### Determination of the share of Ga replaced by Al that gives GaIn3Se4 (P3m1) the required band gap

This section describes a search for the share of Ga replaced by Al that brings the band gap of GaIn3Se4 (P3m1) to 0.716 eV, within 0.020 eV. All runs use vdW-DF2 in SIESTA. The atomic positions and cell parameters were fixed at the result of a preceding relaxation with PBE+D3(BJ). The set of admissible settings is restricted to 0, 33.3, 66.7 and 100 %.

The search begins at 66.7 %, where the result is 0.538 eV.

Being below the target, this result calls for a second run to show the direction of change. At 100 %, the value is 0.707 eV. This is sufficiently close to 0.716 eV, and the search concludes at this point.